The search covers 13 crystals of space group Fd-3m, looking for a maximum zone-centre phonon frequency without LO shift of 479.14 cm⁻¹ within 20.00 cm⁻¹, and each candidate is calculated individually with LDA in SIESTA. Each candidate comes with a known mean atomic mass, listed here.

```
candidate  mean atomic mass (u)
AlCu                         45
Co                           59
SnTe2                       125
LiAl                         17
LiCd                         60
SnSe2                        92
AlAg                         67
AlAu                        112
SiO2                         20
AlCd                         70
LiGa                         38
Bi2O3                        93
LiZn                         36
```

Earlier results for crystals of space group Fd-3m show that those with a higher mean atomic mass mostly have a lower maximum zone-centre phonon frequency without LO shift, which helps guide the choice of the next candidate. Starting with SiO2, the calculation gives 1183.44 cm⁻¹. The result is too high, so a crystal whose mean atomic mass is higher comes next. That is AlAu (112 u), which gives 221.22 cm⁻¹. The last two results, joined by a straight line, suggest a mean atomic mass of about 87 u. That makes SnSe2 the next choice, with 92 u, and it returns 235.09 cm⁻¹. The result is too low, so a crystal whose mean atomic mass is lower comes next. That is LiCd (60 u), which gives 374.35 cm⁻¹. Drawing a straight line through the two most recent results suggests a mean atomic mass near 36 u, so the next candidate is LiZn, with 36 u, which yields 473.30 cm⁻¹. This is the crystal we were looking for, so the search stops here.